## Lattice parameter a of MoB (I4_1/amd) as a function of pressure

The aim is to find the pressure for which MoB (I4_1/amd) has a lattice parameter a of 3.1026 Å, to within 0.0009 Å. Calculations with r2SCAN, carried out in the unnamed code, serve this purpose. The set of permitted settings comprises 0, 2, 4 and 6 GPa and nothing beyond these.

An initial calculation at 0 GPa yields 3.1152 Å. The result so far is too high. The relation that pressure usually shortens the lattice parameters determines the side on which the search continues, and the calculation at 2 GPa yields 3.1089 Å. The last two runs, joined by a straight line, indicate the target at roughly 4.0 GPa. The closest setting that can be used is 4 GPa, where the result is 3.1028 Å. The value falls within the accepted tolerance, which brings the search to an end after three runs.